Which of 15 crystals of space group P3m1 has a Debye temperature of 491.50 K, within a tolerance of 20.00 K? To answer this, the Debye temperature of individual candidates is calculated in turn with PET-OMat-S in UPET 0.3.1.

Earlier calculations provide the mean nearest-neighbour distance for every candidate. These values are collected below.

```
candidate    mean nearest-neighbour distance (Å)
Zn5HgS6                                   2.3719
CoNiPt                                    2.5163
Zn3SeS2                                   2.3764
V3Ga2WC2                                  2.2057
ZrHf2TiC2N2                               2.2547
Ta2CrMoP4                                 2.4480
AlB2PN2                                   1.6565
TaV2SiC2                                  2.1650
Al3Ga3BiAs5                               2.5055
Ni3PdSiGe                                 2.4012
AlIn2P2N                                  2.3009
Ti4WCN4                                   2.1389
ZrHf3Nb2N6                                2.2411
Al4In2AsP5                                2.4238
Si4Ge5Sn2C                                2.3440
```

The choice of candidates draws on earlier results for crystals of space group P3m1, which indicate that a larger mean nearest-neighbour distance mostly goes together with a lower Debye temperature.

The first candidate is Al4In2AsP5, with a Debye temperature of 394.12 K. This value is too low, so a crystal with a smaller mean nearest-neighbour distance is considered next: AlIn2P2N, whose mean nearest-neighbour distance is 2.3009 Å. It gives 344.04 K. This departs from the rule of thumb: the result for AlIn2P2N lies further from the target, so factors other than the mean nearest-neighbour distance must also play a part. To raise the result, a candidate with a smaller mean nearest-neighbour distance is selected, namely Ti4WCN4 (2.1389 Å). It yields 695.31 K. Drawing a straight line through the two most recent results, the target corresponds to a mean nearest-neighbour distance of roughly 2.2329 Å. Among the candidates left, ZrHf3Nb2N6, with 2.2411 Å, lies closest, and its calculation gives 500.63 K. As this value is within the tolerance of the target, the search is concluded, and this crystal is the one sought.